This section describes a search for the volume per atom that brings the pressure of Bi (Pm-3m) to 6.9 GPa, within a tolerance of 0.5 GPa. All runs used BLYP in VASP. Runs could be performed only at 33.333, 34.848, 36.363, 37.878, 37.879, 39.393 and 42.423 Å³.

At 42.423 Å³, the first calculation yields -3.2 GPa. At this point the value is too low. It is known that a smaller volume means a higher pressure. Following this, we chose 37.879 Å³, which gives 0.1 GPa. The last step helped but was not large enough. A run further on, at 36.363 Å³, gives 1.9 GPa. The linear estimate based on the last two runs is about 32.152 Å³. At 33.333 Å³, the nearest setting available, the result is 6.7 GPa. This is within the tolerance of the target, and the search ends here.